The task is set for Ti3Nb3C4 (P-3m1). At which pressure does its lattice parameter a come to 3.0903 Å, within 0.0020 Å? Calculations with r2SCAN in VASP 6.6.1 are used to answer this. Only the settings 0, 2.5, 5 and 10 GPa are available for runs.

The search is started at 0 GPa. The result is 3.1028 Å. The present value is too high. The side to search is set by a known relation: pressure usually shortens the lattice parameters. Accordingly 2.5 GPa is used. It yields 3.0902 Å. With this, the tolerance is met after two runs. No further runs are made.